This entry tracks a search for the biaxial strain in the (001) plane that brings the mean nearest-neighbour distance of Cs2SnPbCl6 (P4/mmm) to 2.997 Å, within 0.003 Å, using PBE calculations in SIESTA 5.4.2. Bear in mind that we can only look at -2, -1, 0, +1 and +2 %, since those are the settings for which runs can be done here.

Starting from 0 %, the first result is 3.034 Å. The value so far is too high. Since stretching a crystal usually moves its atoms apart, the next setting to try is -1 %, which gives 3.021 Å. From the last two runs, a linear estimate places the target at about -2.8 %. At -2 %, the closest available setting, the result is 2.998 Å. The search is finished: the result lies within the tolerance, reached in three runs.